The question here was which of the 12 crystals that contain hydrogen reaches a minimum direct gap of 2.52 eV to within 0.10 eV. I used PBE+D3(BJ) in SIESTA and calculated the candidates one after the other.

Before calculating anything, I listed the known mean atomic mass of every candidate.

\begin{tabular}{lr}
\hline
candidate & mean atomic mass (u) \\
\hline
SrGaSiH (P3m1) & 47 \\
Mg2GeH2O5 (Imm2) & 20 \\
NaH4C3N3O4 (P-1) & 11 \\
MgH2O2 (P-3m1) & 12 \\
HgH4C4N2Cl2 (C2/m) & 27 \\
Mg2SiH2O5 (Imm2) & 16 \\
Mg2SnH2O5 (Imm2) & 25 \\
CaH2 (Pnma) & 14 \\
CaMg3H8 (Immm) & 10 \\
K2MgH2F2 (I4/mmm) & 20 \\
CsRbH2 (R-3m) & 55 \\
Li3AlH6 (R-3) & 5 \\
\hline
\end{tabular}

My choice was guided by a trend in earlier results for crystals that contain hydrogen: those with a higher mean atomic mass mostly have a smaller minimum direct gap.

I began the search with Mg2SiH2O5 and obtained 4.62 eV. This was too high, so I chose a crystal with a higher mean atomic mass next: SrGaSiH, whose mean atomic mass is 47 u. It gave 1.10 eV. Since the result was below the target, I moved to a lower mean atomic mass and tried HgH4C4N2Cl2 (27 u), which gave 2.52 eV. This crystal matches the target of 2.52 eV within the tolerance, which ended my search.